Which of 10 crystals that contain arsenic has a maximum zone-centre phonon frequency without LO shift of 372.7 cm⁻¹, within 9.0 cm⁻¹? We calculate the maximum zone-centre phonon frequency without LO shift one candidate at a time with PET-MAD-S 1.6 in UPET 0.3.1.

Below, each candidate comes with its known mean atomic mass.

```
candidate      structure  mean atomic mass (u)
InAgAsCl            P3m1                  83.3
Al5SbAsP3            R3m                  42.5
Mg3As2             P-3m1                  44.6
GeAs2Te2S2         I-4m2                  77.4
Ba2Li2AsP           Pmm2                  65.7
MgZnAsCl            P3m1                  50.0
In5SbAs2P2         I-4m2                  90.8
Al4AsP3               Cm                  34.5
Al4Sb2AsP          P-42m                  57.2
Al5Ga2InAs6N2         Pm                  54.2
```

Earlier results for crystals that contain arsenic show that those with a higher mean atomic mass mostly have a lower maximum zone-centre phonon frequency without LO shift. We use this to guide the choice.

1. We begin with InAgAsCl and obtain a maximum zone-centre phonon frequency without LO shift of 236.7 cm⁻¹.
2. Too low, so we pick Ba2Li2AsP, with a lower mean atomic mass of 65.7 u, and get 362.4 cm⁻¹.
3. The result is too low. Next comes Al4Sb2AsP, whose mean atomic mass is lower at 57.2 u, and it yields 371.1 cm⁻¹.

This crystal meets the target of 372.7 cm⁻¹, so the search ends after three runs.